The search covers 16 crystals that contain tin. The goal is a Young's modulus of 40.85 GPa within 8.00 GPa, calculated for each candidate in turn with WC in SIESTA.

Earlier calculations give the volume per atom for every candidate. We collect these values in the following table.

| candidate | structure | volume per atom (Å³) |
|---|---|---|
| SnO2 | P4_2/mnm | 12.44 |
| Ag3Sn | Cu3Au type | 18.48 |
| LaSn2Pb | P4/mmm | 27.85 |
| GeSn | zinc blende | 29.22 |
| Sr3SnO | Pm-3m | 26.38 |
| Sn2SeO3 | R-3m | 17.32 |
| SnO2 | rutile | 12.58 |
| LiAgSnSb2 | P-4m2 | 27.59 |
| MgSn3Se4 | Pm-3m | 25.80 |
| Ba2ZrSnO6 | Fm-3m | 14.50 |
| BaTi2SnO6 | Amm2 | 12.84 |
| CuPtSn2 | P-3m1 | 19.57 |
| ZnSnS2 | R-3m | 19.80 |
| BaSrTiSnO6 | F-43m | 13.11 |
| CdSnSb2 | I-42d | 34.86 |
| Sn3TeSe2 | Immm | 28.71 |

Earlier results for crystals that contain tin show that a larger volume per atom mostly goes with a lower Young's modulus. We use this to choose the next candidate.

For Sn3TeSe2, the first candidate, you obtain 68.89 GPa.

To bring the value down, you take GeSn, with a larger volume per atom (29.22 Å³), and obtain 76.22 GPa.

Contrary to the rule, GeSn moves away from the target. So the volume per atom is only part of the picture, and the search goes on. Since the value exceeds the target, CdSnSb2 comes next, with a larger volume per atom of 34.86 Å³. It gives 46.31 GPa.

That matches the target of 40.85 GPa, and the search ends after three runs.